At which biaxial strain in the (001) plane does the density of NaFeAs (P4/nmm) reach 4.778 g/cm³, within 0.005 g/cm³? Calculations with PET-OMat-S in UPET 0.3.1 are used to answer this question. Calculations are available only at the following settings: -3, -2, -1 and 0 %.

The search begins at 0 %, where the result is 4.704 g/cm³. It is well established that stretching a crystal usually lowers its density. As the current result was too low, the setting -1 % was the sensible next choice, and it returned 4.743 g/cm³. A straight line through the last two runs reaches the target at about -1.9 %. The nearest available setting is -2 %, which gives 4.775 g/cm³. With this result inside the tolerance, the search is complete after three runs.